We seek the share of Ga replaced by In at which Al2Ga2AsP3 (Pm) has a volume per atom of 23.4 Å³, within 0.1 Å³. The calculations use PET-OMat-S+D3(BJ) in UPET. The available settings are 0, 25, 50, 75 and 100 %. No others can be used.

At 0 %, the first run yields 20.8 Å³. An extreme setting was tried first. The value there is too low. Only one direction is left open. Setting 50 % is run next. It yields 22.1 Å³. Draw a straight line through the last two points. It meets the target near 100 %. At 100 %, the closest setting, we get 23.4 Å³. This is within the tolerance. The search ends.

Below is the complete list of runs, in the order in which they were done.

| share replaced (%) | volume per atom (Å³) |
|---|---|
| 0 | 20.8 |
| 50 | 22.1 |
| 100 | 23.4 |